The question was at which strain along [100] under uniaxial stress the volume per atom of SiO2 (C222_1) would come to 15.835 Å³, with a tolerance of 0.020 Å³. Calculations with PBE in GPAW were used to answer it. Calculations were possible only at -0.75, 0, +0.75 and +1.5 %, so the search was restricted to these settings.

Starting at 0 %, the calculation returned 15.679 Å³. So far the value had been too low. It is established that stretching a crystal usually gives it more volume, so +1.5 % was chosen for the next run, and it gave 15.978 Å³. The last two runs, joined by a straight line, pointed to about +0.78 %. The next run was therefore made at +0.75 %, the nearest available setting, and gave 15.825 Å³. The value fell within the tolerance around the target of 15.835 Å³, which ended the search.